# Finding a crystal with a wanted minimum direct gap among crystals that contain sulfur

Among 9 crystals that contain sulfur, which has a minimum direct gap of 1.065 eV? We accept a deviation of 0.080 eV. The minimum direct gap comes from revTPSS calculations in VASP, one candidate at a time. The geometries come from an earlier relaxation with r2SCAN.

We already have the mean atomic mass for all candidates. The table lists it.

<table>
<tr><th>candidate</th><th>mean atomic mass (u)</th></tr>
<tr><td>Mg3Zn5S8 (Pm)</td><td>41.0</td></tr>
<tr><td>BPS4 (I-4)</td><td>28.3</td></tr>
<tr><td>WS3 (P4/ncc)</td><td>70.0</td></tr>
<tr><td>ZnS (zinc blende)</td><td>48.7</td></tr>
<tr><td>Hg2Pb3S5 (C2/m)</td><td>118.3</td></tr>
<tr><td>ZnS (P6_3mc)</td><td>48.7</td></tr>
<tr><td>CdHgS2 (Pmn2_1)</td><td>94.3</td></tr>
<tr><td>MgCdC2S6 (R-3)</td><td>35.3</td></tr>
<tr><td>SrMgS2 (P4/mmm)</td><td>44.0</td></tr>
</table>

A guide for crystals that contain sulfur: when the mean atomic mass is higher, the minimum direct gap is mostly smaller. Earlier results show this. CdHgS2 is tried first. Its minimum direct gap is 0.398 eV. That is too low. So we take a crystal with a lower mean atomic mass: ZnS (zinc blende), at 48.7 u. It gives 2.284 eV. Assuming a straight line through the last two results, the target lies at a mean atomic mass of about 78.2 u. We pick WS3, whose mean atomic mass of 70.0 u is closest, and get 1.012 eV. This is the crystal we looked for.